The pressure at which the lattice parameter a of SrO (rock salt) reaches 5.010 Å, within 0.010 Å, is sought by calculations with PBEsol in VASP 6.6.1. Calculations are available for 0, 4, 8, 12 and 16 GPa only.

At 16 GPa, the first run yields 4.921 Å. The result is too low, and pressure usually shortens the lattice parameters. The next setting is therefore 8 GPa, for which 5.012 Å is obtained.

The target is thus met within the tolerance after two runs. An interpolation between the runs gives about 8.18 GPa as the setting for exactly 5.010 Å.